### Finding the biaxial strain in the (100) plane at which AlGa3In2N6 (Cm) reaches a target strain normal to the plane

The strain normal to the plane of AlGa3In2N6 (Cm) depends on the biaxial strain in the (100) plane. Using PBEsol in VASP 6.6.1, we search for the setting that brings it to −0.33 %, within 0.08 %. Calculations can be carried out only at the following settings: -1.5, -0.75, +0.75 and +1.5 %.

The run at +1.5 % serves as a starting point and gives −0.74 %. It is known that a crystal that is stretched in a plane usually gets thinner across it. With the present value too low, the search therefore continues with −0.75 %, and the result is 0.37 %.

The last two runs suggest, by a linear estimate, a setting of about +0.67 %. The closest one available is +0.75 %, and it yields −0.37 %. This agrees with the target of −0.33 % within the tolerance, which concludes the search after three runs.